We searched among 13 crystals of space group Pm that contain oxygen for one with a density of 7.7 g/cm³, within 0.1 g/cm³, calculating the density of one candidate at a time with WC in SIESTA 5.4.2.

Before any runs were made, the mean atomic mass of every candidate was available, and the table listed it.

```
candidate    mean atomic mass (u)
ZrHfTi2O8                   41.12
MgZnCd2O4                   47.31
TiV2WO8                     38.47
Mg2Zn5CdO8                  38.49
Mg2Zn3Cd3O8                 44.37
Mg2GeSn5O8                  52.67
HfWO5                       63.19
WSnO5                       54.65
Zr2HfPb3O9                  75.10
Mg2ZnCd5O8                  50.25
Hf2TiSiO8                   46.74
Mg2Ge5SnO8                  41.15
Mg2Ge3Sn3O8                 46.91
```

Earlier data on crystals of space group Pm that contain oxygen showed a higher mean atomic mass mostly paired with a higher density. The next candidate was chosen with this in mind. The search started with Mg2ZnCd5O8. Its density was 5.7 g/cm³. The last value fell short of the target, so HfWO5, with its higher mean atomic mass of 63.19 u, was calculated next, giving 7.7 g/cm³. This crystal met the target within the tolerance, and the search ended after two runs.